This search covers 14 crystals of space group P4_2/mnm. It looks for a band gap of 4.258 eV, within 0.200 eV. Each run is an HSE06 calculation in VASP for a single candidate. For each candidate, the volume per atom was calculated earlier. The table below collects these values.

```
candidate  volume per atom (Å³)
MgC2                     12.697
ZnS                      20.942
CaC2                     17.323
Ta2ZnO6                  11.517
MgSe                     27.391
In3Ru                    22.285
MgS                      23.622
In3Os                    22.592
MgTe                     35.169
NaO                      15.235
LiO                       9.710
CdS                      26.850
BeS                      14.949
BeO                       7.089
```

Earlier results cover crystals of space group P4_2/mnm. Within this group, the band gap is mostly smaller when the volume per atom is larger. This trend guides the next choice. The first candidate is NaO. Its band gap comes out as 4.012 eV. The last result is too low. A crystal with a smaller volume per atom is next. This is BeS, with a volume per atom of 14.949 Å³. It gives 4.275 eV. This is the crystal looked for. The search concludes.